This part searches for a value of the strain along [111] under uniaxial stress that brings the uniaxial stress of Si5Sn3 (P-43m) to 1.31 GPa. Results within 0.30 GPa count as a match. The method is PBEsol, and the program is VASP. We were limited to runs at -2.4, -1.2, +1.2 and +2.4 %.

The first calculation is at -2.4 %. The result is -2.99 GPa.

So far the result is too low. Since more stretching needs more tensile stress, the next setting should be -1.2 %. The run with -1.2 % gives -1.49 GPa.

I drew a straight line through the last two results. It meets the target at about +1.0 %. The nearest setting is +1.2 %, which gives 1.48 GPa.

This result is within the tolerance of the target. The search ends here.